The study searches 8 crystals that contain molybdenum for one with a volume per atom of 15.973 Å³, within 0.200 Å³. We compute the volume per atom for one candidate after another, using PET-MAD-S 1.6 in UPET.

We start from the mean atomic mass, which the table gives for each candidate.

| candidate | mean atomic mass (u) |
|---|---|
| In2MoB2 (Imm2) | 69.4 |
| Mo3C2 (P4/mbm) | 62.4 |
| ZrMo3N4 (P-6m2) | 54.4 |
| HfTiW2Mo2 (Imm2) | 131.0 |
| W3MoSi8 (Immm) | 72.7 |
| TaMo6 (Fmmm) | 108.1 |
| NbMo5 (P2/m) | 95.4 |
| WMo (R-3m) | 139.9 |

The choice follows a trend in earlier results for crystals that contain molybdenum: a higher mean atomic mass usually comes with a larger volume per atom.

For W3MoSi8, the first candidate, we obtain a volume per atom of 13.312 Å³. The value falls short, so we move to TaMo6, with a higher mean atomic mass of 108.1 u. It returns 16.070 Å³. This crystal meets 15.973 Å³, and the search concludes.